**Search for the strain along [010] under uniaxial stress that gives Zr3HfSe12 (Cm) a target band gap**

The question is at which strain along [010] under uniaxial stress the band gap of Zr3HfSe12 (Cm) reaches 0.810 eV, within 0.020 eV. Calculations with r2SCAN+D3(BJ) in the unnamed plane-wave code answer it. The set of accessible settings is limited to -3, -1.5, 0, +1.5 and +3 %.

A first run at 0 % gives 0.599 eV. This is below the target. A second point is needed to see the trend. It is taken at +1.5 % and gives 0.714 eV. By a straight line through the last two points, the target lies near +2.8 %. +3 % is the nearest setting available. It yields 0.799 eV. This lies within the tolerance. The search ends after three runs.

Every run described above appears in the next table. The order matches the order of the calculations.

```json
[
  {"strain (%)": 0, "band gap (eV)": 0.599},
  {"strain (%)": 1.5, "band gap (eV)": 0.714},
  {"strain (%)": 3, "band gap (eV)": 0.799}
]
```